Target: a formation energy of -1.8383 eV/atom, within 0.0700 eV/atom, for one of 15 crystals that contain zinc. Calculations are done one at a time with PBEsol in GPAW.

The table below gives the mean nearest-neighbour distance of the candidates as found in earlier calculations.

| candidate | mean nearest-neighbour distance (Å) |
|---|---|
| ZrZnAl2N4 (Pm) | 1.926 |
| Zn4SiGeO8 (I-4) | 1.784 |
| MgZnCdSe3 (P3m1) | 2.512 |
| ZnCo3NiCu3 (P-6m2) | 2.464 |
| Zn4Si3GeAs8 (C2) | 2.372 |
| Ti4ZnSiC2 (P-6m2) | 2.257 |
| ZnAgPS4 (I-4) | 2.162 |
| Mg2Zn2SeS3 (Amm2) | 2.378 |
| ZnGeAsP (I2_12_12_1) | 2.374 |
| ZnFeTe2 (P-3m1) | 2.598 |
| Zn2Fe3Au (P-3m1) | 2.478 |
| Zn4As2S (P3m1) | 2.322 |
| ZnAu2SiS4 (I-4) | 2.260 |
| Zn3Pt3Sn2 (Pm) | 2.624 |
| ZnSiO3 (R-3c) | 1.702 |

For crystals that contain zinc, earlier results link a larger mean nearest-neighbour distance with a higher formation energy in most cases. Candidates are picked with this in mind. The first calculation, for Zn4Si3GeAs8, gives -0.1132 eV/atom. The result is above target. Next comes ZnSiO3, whose mean nearest-neighbour distance is smaller at 1.702 Å, and it gives -1.9248 eV/atom. A straight line through the last two results puts the target at a mean nearest-neighbour distance of about 1.734 Å. Nearest among those left is Zn4SiGeO8 (1.784 Å), which gives -1.8036 eV/atom. Match found. The search ends with this crystal.